Here we go through 11 point defects in crystals that contain germanium, calculating the substitution energy of one at a time with PBE in VASP, until one reaches −0.603 eV within 0.100 eV.

For each candidate the change in volume per atom is already known from earlier calculations:

\begin{tabular}{lrrr}
\hline
candidate & crystal structure & defect & change in volume (\%) \\
\hline
SiGe2Sn & P3m1 & Al-doped, cell of 36 atoms & -1.48 \\
Si4GeC & Cm & B-doped, cell of 36 atoms & 0.69 \\
HfGeO4 & Cmmm & Si-doped, cell of 24 atoms & -2.15 \\
GeSb4Te4 & P-3m1 & Bi-doped, cell of 36 atoms & 0.54 \\
PdIrGe & P-62m & Al-doped, cell of 27 atoms & -0.17 \\
Zr3Ge3N8 & R3 & C-doped, cell of 28 atoms & 1.55 \\
Pd6Si2Ge & P3 & Al-doped, cell of 27 atoms & 0.36 \\
Si3Ge2 & Cm & P-doped, cell of 30 atoms & -0.52 \\
GeSn3O8 & Immm & P-doped, cell of 24 atoms & 6.86 \\
Ti4AlGeC2 & P-6m2 & Cd-doped, −1.2\% biaxial strain in the (0001) plane, cell of 32 atoms & 0.79 \\
Co4Si3Ge & R3 & In-doped, cell of 32 atoms & 2.12 \\
\hline
\end{tabular}

For point defects in crystals that contain germanium, earlier results suggest that the change in volume per atom and the substitution energy tend to rise together. That helps in choosing which candidate to try.

For Bi-doped GeSb4Te4, the first candidate, the substitution energy is −0.231 eV. Too high, so we pick a smaller change in volume per atom. For Al-doped Pd6Si2Ge, with 0.36 %, we get −0.407 eV. Since the value is too high, we move to Al-doped PdIrGe, which has a smaller change in volume per atom (−0.17 %). The result is −0.566 eV. So this is the crystal that matches the target of −0.603 eV, and the search ends.